At which biaxial strain in the (001) plane does the density of WMoO6 (Imma) come to 5.39 g/cm³, give or take 0.01 g/cm³? We answer this with PBEsol runs in VASP 6.6.1. The available settings are limited to -1.5, 0, +1.5 and +3 %, and the answer must be sought among these.

First run at 0 %: 5.59 g/cm³. +1.5 % is the next setting to try, since the current value is too high and stretching a crystal usually lowers its density. It comes out at 5.50 g/cm³.

The linear estimate says about +3.3 %. We ran the nearest available setting, +3 %, and got 5.39 g/cm³. Good enough. At +3 % the result is 5.39 g/cm³, so we stop here after three runs.